The aim was to find the pressure at which the band gap of ZnSe (zinc blende) reached 1.133 eV within 0.006 eV. This was determined from PBEsol+SOC calculations in VASP. The grid of settings comprised 0, 0.5, 1 and 2 GPa only.

The initial setting was 0 GPa, giving 1.103 eV.

Since the result from the extreme setting used first was too low, all remaining candidates lay on one side of it. The run with 0.5 GPa followed and yielded 1.133 eV.

This lay close enough to the target of 1.133 eV, and the search stopped after two runs.